Target: a minimum direct gap of 2.658 eV for ZnTe (wurtzite), within 0.050 eV. Calculations with PBEsol in VASP search over thickness of a film with (11-20) faces. The structures used here were relaxed with PBE in advance. Available settings for runs: 4.4, 6.5, 8.7 and 10.9 Å, and none in between.

At 6.5 Å, the result is 2.133 eV. One run cannot tell which way raises the value. A run at 8.7 Å gives 1.969 eV.

The value moved away from the target, so the search turns to 4.4 Å: 2.688 eV. This is within tolerance of the target, 2.658 eV, and the search ends after three runs.